**Searching films with (010) faces that contain silicon for a wanted density of states near the Fermi level**

The task is to find, among 9 films with (010) faces that contain silicon, a crystal whose density of states near the Fermi level is 0.56 states/eV per atom to within 0.02 states/eV per atom. The density of states near the Fermi level is computed with PBE in VASP 6.6.1, one crystal after another. Earlier calculations give the mean nearest-neighbour distance of each candidate, as listed in the table below.

| candidate | crystal structure | film | mean nearest-neighbour distance (Å) |
|---|---|---|---|
| Ti5Al2Si8(010) | – | 10 Å, Al at the surface | 2.5264 |
| SiC(010) | Cm | 5.6 Å | 1.6876 |
| ZrSiGe(010) | Fdd2 | 6.8 Å | 2.6369 |
| TiPdSi2(010) | Pmc2_1 | 9.6 Å | 2.4392 |
| TaNbSi2(010) | Amm2 | 4.9 Å | 2.5890 |
| Si5SnC2(010) | Cm | 7.1 Å | 2.0130 |
| Nb2W2MoSi(010) | – | 9 Å, Si at the surface | 2.6829 |
| TiNbSi2(010) | Immm | 9.1 Å | 2.5890 |
| HfIrSi2(010) | Pmn2_1 | 11.5 Å | 2.5144 |

Among films with (010) faces that contain silicon, a larger mean nearest-neighbour distance has so far mostly gone with a higher density of states near the Fermi level. This guides the choice of the next candidate.

Our first candidate, ZrSiGe(010), gives 0.69 states/eV per atom.

The value exceeds the target. Next is TiPdSi2(010), with a smaller mean nearest-neighbour distance, namely 2.4392 Å. The calculation gives 0.56 states/eV per atom.

This is the crystal that meets the target of 0.56 states/eV per atom, so the search is complete.